Finding the biaxial strain in the (110) plane for a target minimum direct gap in AlN (rock salt)

This search concerns AlN (rock salt) and its minimum direct gap. The target is 6.0 eV, with a tolerance of 0.1 eV. The setting to vary is the biaxial strain in the (110) plane, and the runs use PBE in SIESTA. Calculations are available only at -4.5, -3, -1.5 and 0 %.

The search starts at 0 %. The result is 5.4 eV. The first run was made at a setting at one end of the range, and its value was too low, so only settings on one side remain. The next run therefore uses -3 %, which gives 5.8 eV.

By a linear estimate, the target lies at about -4.5 %. We take the nearest available setting, -4.5 %. The result is 6.0 eV. This value is close enough to 6.0 eV. The search ends after three runs.